Which biaxial strain in the (001) plane gives MnCdPI (Cm) a volume per atom of 24.3 Å³, within 0.1 Å³? To find out, we ran PBEsol calculations in VASP at several settings. The calculations are restricted to the following settings: -2, -1, 0, +1 and +2 %.

A first calculation at -2 % gives a value of 23.0 Å³. Because stretching a crystal usually gives it more volume, a result that is too low tells us which side of the range to try next. We therefore choose -1 % and obtain 23.4 Å³. Based on a linear estimate through the last two runs, the target should lie at about +1.3 %. At +1 %, the nearest available setting, the result is 24.0 Å³. A straight line through the last two runs reaches the target at about +2.0 %. The nearest available setting is +2 %, which gives 24.3 Å³. This is within the tolerance of the target, so the search ends here.